# Searching crystals of the CdI2 type that contain platinum for a chosen lattice parameter a

The aim was to find, among 8 crystals of the CdI2 type that contain platinum, one whose lattice parameter a is 2.83 Å to within 0.01 Å, calculating candidates one after another with SevenNet-l3i5 in SevenNet.

We already had the mean atomic mass of each candidate, listed here.

| candidate | mean atomic mass (u) |
|---|---|
| PtBi2 | 204.35 |
| NiPt2 | 149.62 |
| Cu2Pt | 107.39 |
| CuPt2 | 151.24 |
| PdPt2 | 165.53 |
| AuPt2 | 195.71 |
| Pt2Ru | 163.74 |
| Pt2Rh | 164.36 |

Among crystals of the CdI2 type that contain platinum, a higher mean atomic mass has mostly gone with a larger lattice parameter a in earlier results, and this guides which candidate to try.

A first calculation for PdPt2 yields a lattice parameter a of 2.81 Å.

Since the result is too low, we chose AuPt2, whose mean atomic mass is higher at 195.71 u, and obtained 2.83 Å.

With this the target of 2.83 Å is met within the tolerance, and this crystal is the answer.